The question here is which of 11 crystals of space group R3m has a minimum direct gap of 1.858 eV, within 0.100 eV. We calculate the minimum direct gap for one candidate at a time, using rev-vdW-DF2 in Quantum ESPRESSO 7.5. Earlier calculations provide the volume per atom of every candidate, as summarized in the following table.

| candidate | volume per atom (Å³) |
|---|---|
| AuBiNCl | 19.8 |
| HfSeS | 23.6 |
| Mo4Se7S | 20.3 |
| AlGaO3 | 10.3 |
| LiPO3 | 15.7 |
| CuBiNCl | 17.7 |
| WS2 | 18.0 |
| BN | 8.9 |
| GeSb2Te4 | 31.2 |
| ZnIn2S4 | 23.1 |
| AgBiNCl | 19.6 |

In crystals of space group R3m, as earlier results show, the minimum direct gap mostly decreases as the volume per atom becomes larger. This served as our guide in the search.

First we calculate BN and obtain 4.711 eV.

The result is above the target. We therefore pick Mo4Se7S, whose volume per atom is larger at 20.3 Å³, and obtain 1.323 eV.

A linear estimate from the last two results gives a volume per atom of about 18.5 Å³. The closest remaining candidate is WS2, at 18.0 Å³. It gives 1.876 eV.

Since this crystal meets the target, we stop here.